The search concerns 11 crystals of two elements, and the goal is a shear modulus of 31 GPa, within 1 GPa. With PET-OMAD-S in UPET, the candidates are calculated one at a time.

For every candidate the mean nearest-neighbour distance is already known from earlier calculations. The table below collects these values.

```json
[
  {"candidate": "LaPt", "structure": "Cmcm", "mean nearest-neighbour distance (Å)": 2.98},
  {"candidate": "Ag3Pb", "structure": "Cu3Au type", "mean nearest-neighbour distance (Å)": 3.01},
  {"candidate": "Li5Hg", "structure": "P-6m2", "mean nearest-neighbour distance (Å)": 2.94},
  {"candidate": "Li3Sb", "structure": "P6_3/mmc", "mean nearest-neighbour distance (Å)": 2.68},
  {"candidate": "BePd2", "structure": "I4/mmm", "mean nearest-neighbour distance (Å)": 2.39},
  {"candidate": "HfH2", "structure": "I4/mmm", "mean nearest-neighbour distance (Å)": 2.03},
  {"candidate": "La3Y", "structure": "Cu3Au type", "mean nearest-neighbour distance (Å)": 3.61},
  {"candidate": "Mg2Sn", "structure": "antifluorite", "mean nearest-neighbour distance (Å)": 2.92},
  {"candidate": "NaCl", "structure": "rock salt", "mean nearest-neighbour distance (Å)": 2.81},
  {"candidate": "Si7Sn", "structure": "P-4m2", "mean nearest-neighbour distance (Å)": 2.39},
  {"candidate": "SrSi2", "structure": "P4_132", "mean nearest-neighbour distance (Å)": 2.66}
]
```

In the search that follows, one guide is the trend seen earlier for crystals of two elements: where the mean nearest-neighbour distance is larger, the shear modulus is mostly lower.

The first candidate is Ag3Pb, whose shear modulus comes out at 18 GPa.

With the last value too low, Li3Sb is taken next, as its mean nearest-neighbour distance (2.68 Å) is smaller. The calculation yields 23 GPa.

A straight line through the last two results puts the target at a mean nearest-neighbour distance of about 2.15 Å. Of the crystals left, HfH2 comes nearest, at 2.03 Å, and gives 31 GPa.

Since this falls within the tolerance, the search is complete and this crystal is the answer.